Which of the crystals of three elements has the minimum direct gap we want

We look for a crystal with a minimum direct gap of 6.48 eV, within 0.20 eV, among 16 crystals of three elements, calculating one candidate after another with HSE06 in VASP 6.6.1. The crystal structures had already been relaxed with PBE before these calculations were made. The mean atomic mass of each candidate is already known, and is listed below.

```json
[
  {"candidate": "Sn5Se2S3", "structure": "Imm2", "mean atomic mass (u)": 84.77},
  {"candidate": "Ca2PbBr6", "structure": "P-3m1", "mean atomic mass (u)": 85.20},
  {"candidate": "Mg2TeS", "structure": "Cm", "mean atomic mass (u)": 52.07},
  {"candidate": "Cd4Te3Se", "structure": "P-43m", "mean atomic mass (u)": 113.93},
  {"candidate": "LaAsO3", "structure": "P2_1/m", "mean atomic mass (u)": 52.37},
  {"candidate": "CaTiO3", "structure": "R3m", "mean atomic mass (u)": 27.19},
  {"candidate": "Hf2SiN4", "structure": "I-42d", "mean atomic mass (u)": 63.01},
  {"candidate": "Li7Au2N3", "structure": "R-3m", "mean atomic mass (u)": 40.38},
  {"candidate": "Si5SnC6", "structure": "P31m", "mean atomic mass (u)": 27.60},
  {"candidate": "CsPbCl3", "structure": "Amm2", "mean atomic mass (u)": 89.29},
  {"candidate": "Ga3As2P", "structure": "Imm2", "mean atomic mass (u)": 65.00},
  {"candidate": "Ba2I2O", "structure": "Cmmm", "mean atomic mass (u)": 108.89},
  {"candidate": "LaBO3", "structure": "P2_1/m", "mean atomic mass (u)": 39.54},
  {"candidate": "TiGe3O8", "structure": "C2/m", "mean atomic mass (u)": 32.81},
  {"candidate": "Rb2SnBr6", "structure": "Fm-3m", "mean atomic mass (u)": 85.45},
  {"candidate": "ScAlO3", "structure": "R32", "mean atomic mass (u)": 23.99}
]
```

The choice is guided by what earlier results show for crystals of three elements: those with a higher mean atomic mass mostly have a smaller minimum direct gap.

Beginning with TiGe3O8, we obtain a minimum direct gap of 3.65 eV. To bring the value up, the next choice has a lower mean atomic mass: ScAlO3, at 23.99 u, giving 6.39 eV. This crystal is the one the search set out to find.